At which share of Cl replaced by S does the distance to the site's neighbours of CaCl2 (Pnnm) come to 2.7830 Å, within 0.0002 Å? Calculations with PBEsol in VASP 6.6.1 answer the question. A run is possible at 0, 6.25, 12.5 and 25 %, and at no setting in between or beyond.

We start at 12.5 % and obtain 2.7825 Å. Since the value is too low and one run gives no direction, the next run goes to 0 %. It returns 2.7217 Å.

That step points the wrong way, so we try 25 %, on the other side, and obtain 2.7831 Å. That matches the target of 2.7830 Å within the tolerance, and the search ends after three runs. Between the runs, interpolation reaches exactly 2.7830 Å at roughly 22.92 %.